Problem: which of 11 single layers that contain bromine has a work function of 4.35 eV within 0.06 eV? The work function is calculated one candidate at a time with PBE+D3(BJ) in VASP.

For each candidate, the mean nearest-neighbour distance is available from earlier calculations. The values are these:

```
candidate   mean nearest-neighbour distance (Å)
Nb3Br8                                   2.6253
LaBr2                                    3.0401
TiBr3                                    2.5444
YCBr                                     2.1760
ZrTiAs2Br2                               2.5862
TiBrO                                    2.1794
GaCBr                                    2.0742
TiPBr                                    2.4760
ZrHfAs2Br2                               2.6776
VBrO                                     2.1370
LaNdBr4                                  3.1392
```

In earlier results for single layers that contain bromine, the work function mostly falls as the mean nearest-neighbour distance rises: a larger mean nearest-neighbour distance goes with a smaller work function. The candidates are chosen accordingly. The first run, on TiBr3, yields 4.96 eV. The result exceeds the target. The next candidate has a larger mean nearest-neighbour distance: LaBr2 (3.0401 Å), giving 4.04 eV. Since the value lies below the target, Nb3Br8 is chosen for its smaller mean nearest-neighbour distance of 2.6253 Å. It yields 4.37 eV. With this result the crystal matches the target of 4.35 eV within the tolerance, and the search stops.